The aim is to find the biaxial strain in its plane at which the density of states near the Fermi level of NbSe2 (single layer) reaches 0.87 states/eV per atom, within 0.01 states/eV per atom, using r2SCAN calculations in VASP. At present, the calculations can be carried out at -2.4, -1.2, 0, +1.2 and +2.4 % only.

At -2.4 %, the first result is 0.85 states/eV per atom. Too low at the extreme setting means the remaining settings are all on one side. The next run uses 0 % and returns 0.89 states/eV per atom. Next, -1.2 % is chosen as the setting nearest to -1.2 %, where a straight line through the last two runs meets the target. It gives 0.87 states/eV per atom. Here the result falls within the tolerance around the target 0.87 states/eV per atom, and the search ends.